The minimum direct gap of CuBiSCl2 (Cmcm) is to be brought to 0.730 eV, within 0.010 eV, by a suitable choice of strain along [100] under uniaxial stress. The calculations use PBE+D3(BJ) in GPAW. Only the settings -2, -1, 0, +1 and +2 % are available for runs.

The search starts at 0 %, with a result of 0.665 eV. With the result too low and only one point so far, a second run at -2 % is needed. It yields 0.796 eV. A straight line through the last two runs reaches the target at about -1.0 %. The nearest available setting is -1 %, which gives 0.729 eV. This is close enough to the target to fall within the tolerance, and the search finishes with three runs.